# Finding a crystal with a chosen formation energy among crystals of space group Pmm2

Our task is to find, among 15 crystals of space group Pmm2, a crystal with a formation energy of −1.10 eV/atom, within 0.07 eV/atom. Each candidate gets its own PBE calculation in VASP. Here is the mean nearest-neighbour distance for each candidate, taken from earlier calculations.

```json
[
  {"candidate": "KTiSO", "mean nearest-neighbour distance (Å)": 2.2355},
  {"candidate": "HfTiMo2Si4", "mean nearest-neighbour distance (Å)": 2.5856},
  {"candidate": "BaHf2PbO6", "mean nearest-neighbour distance (Å)": 2.1995},
  {"candidate": "Ti2NbVSi8", "mean nearest-neighbour distance (Å)": 2.5020},
  {"candidate": "CdPbSeS", "mean nearest-neighbour distance (Å)": 2.7424},
  {"candidate": "IrMo3", "mean nearest-neighbour distance (Å)": 2.7285},
  {"candidate": "Al2In2Sb2AsP", "mean nearest-neighbour distance (Å)": 2.5836},
  {"candidate": "Cd4PTe2Br", "mean nearest-neighbour distance (Å)": 2.6539},
  {"candidate": "YSc3In2N6", "mean nearest-neighbour distance (Å)": 2.2824},
  {"candidate": "AlGaInAsP2", "mean nearest-neighbour distance (Å)": 2.4335},
  {"candidate": "AlIn3SbAs3", "mean nearest-neighbour distance (Å)": 2.6080},
  {"candidate": "LuZrNbAl", "mean nearest-neighbour distance (Å)": 2.9976},
  {"candidate": "VNi2Si", "mean nearest-neighbour distance (Å)": 2.4464},
  {"candidate": "TiAl2GaSb2As2", "mean nearest-neighbour distance (Å)": 2.5893},
  {"candidate": "Lu2Zn4CoPb4", "mean nearest-neighbour distance (Å)": 2.8681}
]
```

Here the mean nearest-neighbour distance helps us. For crystals of space group Pmm2, earlier results show that a larger mean nearest-neighbour distance mostly means a higher formation energy, so we pick candidates accordingly.

Our first calculation, for AlIn3SbAs3, gives a formation energy of −0.24 eV/atom. That is too high, so we pick a crystal with a smaller mean nearest-neighbour distance: AlGaInAsP2, at 2.4335 Å, which gives −0.39 eV/atom. Since we're above the target, we try KTiSO, with its smaller mean nearest-neighbour distance of 2.2355 Å. It gives −1.67 eV/atom. Fitting a straight line to the last two results, we land at a mean nearest-neighbour distance of roughly 2.3237 Å. Among those left, YSc3In2N6 is closest with 2.2824 Å, and it gives −1.09 eV/atom. So this is the crystal we are looking for, and we stop after four runs.